The task is to find which of 12 crystals with the wurtzite structure has a maximum zone-centre phonon frequency without LO shift of 208 cm⁻¹, within 20 cm⁻¹. The maximum zone-centre phonon frequency without LO shift is calculated for one candidate at a time with r2SCAN in the unnamed code. Values of bulk modulus for the candidates, as obtained in earlier calculations, are collected below.

```
candidate  bulk modulus (GPa)
CdSe                     51.4
InP                      68.1
ZnO                     150.1
GaN                     197.0
AlAs                     75.8
ZnSe                     65.0
CdO                     100.0
AlP                      90.4
NbN                     238.9
InAs                     56.7
HgS                      58.1
InSb                     42.1
```

Earlier results show that for crystals with the wurtzite structure the maximum zone-centre phonon frequency without LO shift is mostly higher when the bulk modulus is higher. The choice of candidates follows this trend.

The first candidate is HgS, with a calculated maximum zone-centre phonon frequency without LO shift of 282 cm⁻¹. As the result lies above the target, CdSe is chosen next for its lower bulk modulus of 51.4 GPa. It yields 184 cm⁻¹. As the result lies below the target, InAs is chosen next for its higher bulk modulus of 56.7 GPa. It yields 212 cm⁻¹. The value is within the tolerance of the target, so this is the crystal that was looked for, and three runs were needed.